Target: an ionisation energy of 4.91 eV, within 0.03 eV, among 14 films that contain indium. Each candidate is calculated in turn with WC in GPAW. Relaxation of the structures was done earlier, with PBE, a different method.

Values of band gap from earlier calculations are given for each candidate in the table below.

| candidate | crystal structure | film | band gap (eV) |
|---|---|---|---|
| In2PN(11-20) | P3m1 | 7.8 Å | 0.7 |
| GaIn2SbP2(11-20) | P3m1 | 6.4 Å | 0.5 |
| GaInAsN(11-20) | R3m | 3.8 Å | 1.8 |
| AlInBiSb(11-20) | R3m | 9.2 Å | 0.6 |
| InBBiAs(11-20) | R3m | 8.3 Å | 0.5 |
| GaInBiAs(11-20) | R3m | 4.5 Å | 1.0 |
| InTe(100) | I4/mcm | 12.9 Å | 0.3 |
| Ga3In2P5(100) | Imm2 | 8.0 Å | 1.4 |
| GaInSbAs(11-20) | R3m | 4.4 Å | 1.3 |
| In2CS(11-20) | R3m | 11.5 Å | 0.3 |
| In2AsP(11-20) | P3m1 | 4.3 Å | 1.9 |
| AlGaInP3(11-20) | P3m1 | 4.0 Å | 2.0 |
| InAs(110) | zinc blende | 10.9 Å | 0.5 |
| InSb(110) | zinc blende | 11.7 Å | 0.5 |

Earlier results for films that contain indium show that those with a larger band gap mostly have a higher ionisation energy. This was used to guide the choice.

The first candidate is In2AsP(11-20), with an ionisation energy of 5.39 eV. To bring the result down, GaInSbAs(11-20) is calculated next, with a smaller band gap of 1.3 eV. It gives 4.97 eV. Too high. Next comes GaInBiAs(11-20), whose band gap is smaller (1.0 eV). Result: 4.78 eV. Result of the search: no match. The band gap of the wanted crystal is bounded by the results so far and by the search rule to the range from 1.0 eV to 1.3 eV. The untried candidates include no crystal in this range. The closest value, 4.97 eV, was obtained for GaInSbAs(11-20).